The search looks for the pressure that brings the mean nearest-neighbour distance of TiAl2Bi3O9 (P4/mmm) to 2.057 Å within 0.002 Å, using MACE-MPA-0 calculations in MACE. Only the settings 0, 4, 8 and 12 GPa are available for runs.

At 4 GPa, the first calculation gives 2.043 Å.

The value is too low, and pressure usually brings the atoms closer together. The next setting is therefore 0 GPa, with a result of 2.058 Å.

That is close enough to 2.057 Å, and no further runs are made.

An exact value of 2.057 Å would lie at about 0.27 GPa, by interpolation.